Using TPSS in VASP, we calculate the change in volume per atom of 13 point defects in crystals that contain carbon one by one until a value of 3.7 %, within 0.4 %, is found.

The following table gives the distance to the site's neighbours for each candidate. All values come from earlier calculations.

\begin{tabular}{lrrr}
\hline
candidate & crystal structure & defect & mean distance to neighbours (Å) \\
\hline
Ti4C3N & R-3m & Cl-doped, cell of 32 atoms & 2.3784 \\
Si8Ge7C & Amm2 & 14.3\% As & 2.4103 \\
Hf7TiC4N4 & Pmm2 & Mo-doped, cell of 32 atoms & 2.2812 \\
Ti4CN & I-4m2 & O-doped, cell of 30 atoms & 2.1052 \\
SnC & zinc blende & 25\% B & 1.7421 \\
Ta3WC2 & P3m1 & Nb-doped, cell of 24 atoms & 2.2016 \\
Si6GeC5 & Pmm2 & 20\% B & 2.0317 \\
ScCrC2 & P6\_3/mmc & N-doped, cell of 32 atoms & 1.5426 \\
HfNb3Al2C2 & P3m1 & 12.5\% Ga & 3.0304 \\
Ta2Nb4CN2 & C2 & 25\% Pb & 2.5637 \\
TaNbC2 & P-6m2 & 25\% P, +1.5\% biaxial strain in the (0001) plane & 2.5417 \\
Hf2Ti2CN & Pm & 25\% V & 2.0811 \\
Hf8C5 & R-3m & 12.5\% Zr & 2.2982 \\
\hline
\end{tabular}

To guide the choice, we rely on earlier results for point defects in crystals that contain carbon: in these, a larger distance to the site's neighbours is mostly found together with a larger change in volume per atom.

1. The first candidate is O-doped Ti4CN. Its change in volume per atom is -0.1 %.
2. Too low. Following the rule of thumb, we move to a larger distance to the site's neighbours and calculate Cl-doped Ti4C3N (2.3784 Å), which gives 3.7 %.

This is close enough to the target of 3.7 %, so this is the crystal we set out to find.